The question here is which strain along [0001] under uniaxial stress gives Al2GaP3 (P3m1) an isotopically pure lattice thermal conductivity at 300 K of 43.5 W/(m K), within 0.2 W/(m K), and we settled it with PBEsol calculations in VASP. Calculations are available only at 0, +1, +2 and +3 %, so the answer is limited to these settings.

The search began at 0 %, where the value is 45.9 W/(m K). With the first run at an extreme setting giving too high a value, there was only one way to go, and +1 % was run next, giving 44.9 W/(m K). By a linear estimate from the last two results the target lies near +2.4 %, so the next run was at +2 %, the closest available, giving 43.4 W/(m K). This is within the tolerance, which ends the search after three runs.